Search over biaxial strain in the (001) plane for a specified volume per atom of InAlN2 (Cm)

The aim is to establish, by MACE-MPA-0 calculations in MACE, the biaxial strain in the (001) plane at which the volume per atom of InAlN2 (Cm) equals 13.232 Å³ to within 0.020 Å³. For this study, calculations are possible at -0.8, 0, +0.8 and +1.6 % and at no other setting.

Starting at 0 %, the value obtained is 13.102 Å³. It is known that stretching a crystal usually gives it more volume. As the present value is too low, the next run uses +0.8 %, which returns 13.221 Å³. That is close enough to the target, and the search stops at this point.